Selecting crystals of four elements by their Young's modulus

Calculations with SevenNet-0 in SevenNet were used to find which of 15 crystals of four elements has a Young's modulus of 143.96 GPa, within 8.00 GPa. We calculated one candidate at a time.

The following table reports, for each candidate, the mean nearest-neighbour distance obtained in earlier calculations.

```
candidate    structure  mean nearest-neighbour distance (Å)
Mg2SiSnN4          I-4                                1.901
Al4NiAgRu2        R-3m                                2.511
La2FeMoSi2       P-4m2                                2.656
HfSnSO2         P4/mmm                                2.323
Mg3TeSeS          P3m1                                2.576
Al3BAs2P2         Pmm2                                2.276
ScAlIn2N4         P3m1                                2.058
Si6GeSnO16        C2/m                                1.814
Al3Ga2BiAs4        R3m                                2.499
AlGa3InAs5        Imm2                                2.512
Zn2SiGeN4           Pc                                1.862
K6IBrO2         P4/mmm                                2.877
CaMnFeP2         I-4m2                                2.394
ZnGa4CdO8        F-43m                                2.031
LiCoIrSi          R-3m                                2.410
```

Earlier results for crystals of four elements show that those with a larger mean nearest-neighbour distance mostly have a lower Young's modulus. This trend guides the choice of candidates.

Al3BAs2P2 was calculated first and gave a Young's modulus of 93.37 GPa. The value was too low. The next candidate, ScAlIn2N4, has a smaller mean nearest-neighbour distance of 2.058 Å, and it gave 139.24 GPa. It is therefore the crystal that was looked for. The search required two runs.